Among 12 point defects in crystals that contain tantalum, the search looks for a gap between filled and empty levels of 2.310 eV, allowing 0.100 eV. Each candidate is calculated separately with r2SCAN in the unnamed code. Known values of the change in volume per atom, from previous calculations, for all candidates:

```
candidate  crystal structure                      defect  change in volume (%)
Ta2VO6              P4_2/mnm   F-doped, cell of 36 atoms                   0.4
ScTaPb2O6               Amm2  In-doped, cell of 30 atoms                  -0.1
TaNb2N3                   Cm                     16.7% W                  -0.4
TaNbV2O10                 Pm                        5% N                   0.2
Ta3N5                   Cmcm  Zr-doped, cell of 48 atoms                   0.8
Ta2O5                   C2/c  Cd-doped, cell of 28 atoms                   2.2
ScTaO4                  P2/c  Si-doped, cell of 24 atoms                   5.2
TaBiO4                   P-1  Se-doped, cell of 24 atoms                   5.5
Sr2TaAlO6              Fm-3m  Se-doped, cell of 40 atoms                   6.8
GdTaO4                  C2/c                     12.5% F                   2.1
Li7TaO6                   R3   S-doped, cell of 56 atoms                   3.5
TaNbN2                Cmc2_1  Hf-doped, cell of 32 atoms                   0.6
```

Among point defects in crystals that contain tantalum, a larger change in volume per atom has mostly gone with a larger gap between filled and empty levels in earlier results. The search uses this as a guide.

1. The search starts with Zr-doped Ta3N5, which gives 0.000 eV.
2. Too low. A crystal with a larger change in volume per atom is chosen, Si-doped ScTaO4 (5.2 %), and gives 0.605 eV.
3. This is too low, so the next candidate has a larger change in volume per atom: Se-doped Sr2TaAlO6, with 6.8 %. It gives 3.632 eV.
4. Fitting a straight line to the last two points places the target near a change in volume per atom of 6.1 %. Se-doped TaBiO4, with 5.5 %, is nearest among those left and yields 2.351 eV.

The target is met by Se-doped TaBiO4, at 2.351 eV, after four runs.